We want a crystal among 11 crystals of three elements whose minimum direct gap is 4.12 eV to within 0.20 eV. Each candidate is calculated separately with r2SCAN in VASP. The crystal structures had been relaxed with PBE before these calculations.

The table lists the known mean atomic mass of every candidate.

```json
[
  {"candidate": "Li4AgF5 (R-3m)", "mean atomic mass (u)": 23.1},
  {"candidate": "Cd4Te3S (P-4m2)", "mean atomic mass (u)": 108.1},
  {"candidate": "MgZnO2 (Pmn2_1)", "mean atomic mass (u)": 30.4},
  {"candidate": "KNaCl2 (R-3m)", "mean atomic mass (u)": 33.2},
  {"candidate": "MgCdTe2 (P3m1)", "mean atomic mass (u)": 98.0},
  {"candidate": "AlBN2 (P-4m2)", "mean atomic mass (u)": 16.5},
  {"candidate": "YAlO3 (R-3c)", "mean atomic mass (u)": 32.8},
  {"candidate": "La3ScO6 (Amm2)", "mean atomic mass (u)": 55.8},
  {"candidate": "LuAlSe3 (C2/m)", "mean atomic mass (u)": 87.8},
  {"candidate": "La2CrO6 (I-42m)", "mean atomic mass (u)": 47.3},
  {"candidate": "Na2WO4 (spinel)", "mean atomic mass (u)": 42.0}
]
```

Earlier calculations on crystals of three elements show mean atomic masses and minimum direct gaps mostly moving in opposite directions: a higher mean atomic mass tends to come with a smaller minimum direct gap. The search relies on this.

Na2WO4 is calculated first and gives 5.59 eV.

The last result is above the target, so La3ScO6 follows, whose mean atomic mass of 55.8 u is higher. It yields 4.21 eV.

This crystal is the one that was looked for, so the search ends after two runs.